# Electron affinity across films that contain nitrogen: finding a crystal with a set value

Problem: which of 14 films that contain nitrogen has an electron affinity of 3.70 eV, within 0.10 eV? The electron affinity is calculated for one candidate at a time with revTPSS in VASP 6.6.1. These values were computed on structures relaxed beforehand with PBEsol. The band gap of each candidate is known from earlier calculations and is listed in the table below.

```
candidate         crystal structure                     film  band gap (eV)
NaSi2N3(110)                 Cmc2_1                    9.5 Å            3.2
In3AsPN(100)                   Imm2                    4.0 Å            0.5
Si2GeN4(010)                 P2_1/m                    7.4 Å            1.2
Si3N4(0001)                       –    7 Å, N at the surface            2.1
Al2GaN3(010)                      –  14 Å, Al at the surface            2.4
Si15Sb2N18(0001)                  –   7 Å, Sb at the surface            1.6
Sc2GaN3(010)                   Immm                    8.9 Å            0.9
YAlN2(11-20)                   R-3m                    9.6 Å            1.4
InAlN2(110)                  P4/mmm                    8.8 Å            0.6
Al4Ga3In2N9(010)                  –  14 Å, In at the surface            0.3
InN(110)                zinc blende                   14.1 Å            0.3
Y2Sc2InN5(010)                 Immm                    7.0 Å            0.7
AlIn2N3(010)                   Imm2                   20.3 Å            0.5
YSc2InN4(100)                 I-4m2                    4.6 Å            1.1
```

Among films that contain nitrogen, earlier results show that the electron affinity is mostly smaller where the band gap is larger. This rule guides the search. The first candidate is AlIn2N3(010), whose electron affinity comes out as 4.51 eV. To bring the value down, Si2GeN4(010) is calculated (band gap 1.2 eV, larger): 4.61 eV. Contrary to expectation, Si2GeN4(010) takes us further from the target, a sign that band gap is not all that counts. We continue searching. To bring the result down, the search picks a crystal with a larger band gap: Si15Sb2N18(0001) (1.6 eV). It gives 3.66 eV. That result matches the target of 3.70 eV, and the search stops after three runs.